To find the biaxial strain in the (001) plane at which GaIn5Sb4P2 (Cm) has a strain normal to the plane of -1.2 % (within 0.1 %), calculations were run with PET-MAD-S 1.6+D3(BJ) using UPET. The data set contains runs for -2, -1, +1 and +2 %, and for no other settings.

The first run, at +1 %, gives -0.6 %.

The value so far is too high. Since a crystal that is stretched in a plane usually gets thinner across it, the next run uses +2 %, which gives -1.2 %.

Since this falls within the tolerance, the search is complete.